We look for a crystal among 10 crystals of four elements with an effective hole mass of 0.59 mₑ, to within 0.06 mₑ. Each candidate is calculated separately, using SCAN in VASP. The crystal structures were relaxed beforehand with PBE, a different method from the one used for these values. Earlier calculations have already provided the minimum direct gap of these candidates. They are listed here.

| candidate | structure | minimum direct gap (eV) |
|---|---|---|
| HfTi2Si3C6 | P31m | 1.391 |
| Sc3Al3In2N8 | Cm | 2.300 |
| LuAl2BiO6 | R3 | 3.339 |
| AlInN2O8 | C2 | 3.896 |
| AlFe2BiO6 | R3 | 1.377 |
| Zn5CdSeS5 | P3m1 | 1.646 |
| Lu2TaNbO8 | P2 | 4.101 |
| SiGeSn2O8 | Cmm2 | 1.716 |
| LaScAl2O6 | P-3m1 | 4.375 |
| ZrSi2GeO8 | P2/m | 1.930 |

In earlier results for crystals of four elements, the effective hole mass has mostly been larger where the minimum direct gap is larger, so the minimum direct gap serves as a guide for picking candidates. For the first candidate, LaScAl2O6, the calculation gives 1.74 mₑ. The target lies below this result, so the search continues with Sc3Al3In2N8, which has a smaller minimum direct gap of 2.300 eV. It yields 0.51 mₑ. Since the value is too low, we pick LuAl2BiO6, whose minimum direct gap is larger at 3.339 eV. The calculation gives 1.63 mₑ. The search ends here without a match. Judging from the results so far and the rule that guided the search, the crystal we want should have a minimum direct gap between 2.300 eV and 3.339 eV, but none of the untried candidates falls in that range. The closest result was that of Sc3Al3In2N8, at 0.51 mₑ.